## Searching crystals of three elements for a given band gap

Calculations with PW91, run in GPAW 26.7.0, are made one candidate at a time to find which of 11 crystals of three elements reaches a band gap of 4.09 eV, within 0.20 eV.

Below, the formation energy of each candidate is given as found in earlier calculations.

```
candidate  structure  formation energy (eV/atom)
LaYO3           P3m1                      −3.496
SnSiO4          Cmmm                      −2.007
Li2AgP      P6_3/mmc                      −0.523
Ga3AlAs4       P-43m                      −0.393
Lu4Se3S        Pm-3m                      −1.602
ScAuTe2          R3m                      −0.660
ScInN2        P4/mmm                      −0.758
ZrTaC2        P4/mmm                      −0.829
AlCuAg          P3m1                      −0.031
LuYO3           P3m1                      −3.542
AlGaS3            Cm                      −0.827
```

The choice here is guided by earlier results for crystals of three elements: a higher formation energy mostly comes with a smaller band gap.

1. First in line is AlCuAg, with a calculated value of 0.00 eV.
2. This is too low, so a crystal with a lower formation energy is tried next: LuYO3, whose formation energy is −3.542 eV/atom. It gives 4.15 eV.

The result is close enough to 4.09 eV, so this crystal is the one the search was looking for.